AlNi (CsCl type): Fermi velocity as controlled by biaxial strain in the (111) plane

Using PBEsol in Quantum ESPRESSO, the biaxial strain in the (111) plane was adjusted from run to run to bring the Fermi velocity of AlNi (CsCl type) to 7.243 ×10⁵ m/s, within 0.020 ×10⁵ m/s. The available settings are limited to 0, +1.5, +3 and +4.5 %.

Run 1 is at 0 % and gives 7.349 ×10⁵ m/s. The first run used a setting at one end of the available range, and its value was too high. Only settings on one side therefore remain, and the next is +1.5 %, which gives 7.239 ×10⁵ m/s. The value is accepted, being within the tolerance, and the search ends.